The mean nearest-neighbour distance of CoNi3Si3Ge (Pm) is to reach 2.301 Å, within 0.001 Å, by a suitable choice of biaxial strain in the (001) plane. Calculations with MACE-MPA-0 in MACE 0.3.16 find it. The available settings are limited to -1, 0, +1 and +2 %.

At 0 %, the first run gives 2.294 Å. The value is too low. We know that stretching a crystal usually moves its atoms apart, so +1 % is the setting to try, and it yields 2.300 Å. This lies within the tolerance, so the search ends after two runs.